### Worked example: the biaxial strain in the (11-20) plane at which GeTe (R3m) reaches a given volume per atom

The task is to find the biaxial strain in the (11-20) plane at which GeTe (R3m) has a volume per atom of 27.23 Å³, within 0.06 Å³. Each trial is an LDA calculation in SIESTA 5.4.2. It should be borne in mind that the computations are limited to 0, +1, +2 and +3 %.

At 0 % the calculation gives 26.38 Å³. As the current value is too low and stretching a crystal usually gives it more volume, the search moves to +2 %. This gives 27.19 Å³. This is within the tolerance, so the search stops here.